This page tracks a search: what biaxial strain in the (001) plane brings the minimum direct gap of Sr2SnO4 (I4/mmm) to 3.90 eV, to within 0.02 eV? The calculations use r2SCAN in VASP 6.6.1. Only -2, -1, 0, +1 and +2 % are available as settings for the runs.

Our first run uses -1 % and returns 4.01 eV.

Since the value is too high and one point gives no direction, we add a run at +1 %, which yields 3.81 eV.

The linear estimate from the last two runs points to about +0.1 %, so we run the nearest setting, 0 %, and get 3.91 eV.

This lies within the tolerance, so the search stops here after three runs.